The aim of this search is the biaxial strain in the (001) plane that brings the volume per atom of Nb2CN (C2/m) to 10.8 Å³ within 0.1 Å³. All runs use PBE in VASP. Runs are possible only at -4.5, -3, -1.5 and 0 %, so the answer has to come from these settings.

My first calculation was at −3 %. The result is 10.6 Å³.

The value so far was too low. Since stretching a crystal usually gives it more volume, I moved to −1.5 %, on the side this points to, and obtained 10.8 Å³. This meets the target within the tolerance, so I concluded the search after two runs.